Setting the lattice parameter a of SiGeO4 (P6_3) by means of pressure

This section looks for the pressure that gives SiGeO4 (P6_3) a lattice parameter a of 4.7816 Å, within 0.0200 Å. All runs use PBEsol in SIESTA. Calculations are available only at 0, 3, 6, 9 and 12 GPa.

At 9 GPa, the first run gives 4.7198 Å. A result that is too low calls for a change of setting. The change is chosen because pressure usually shortens the lattice parameters. 3 GPa is taken next. It yields 4.8741 Å. A linear estimate from the last two runs puts the target near 6.6 GPa. The closest setting that can be used is 6 GPa. The run there gives 4.7857 Å. This is within the tolerance. The search ends here.

For reference, the following table gives every run in the order in which it was made.

```
pressure (GPa),a (Å)
9,4.7198
3,4.8741
6,4.7857
```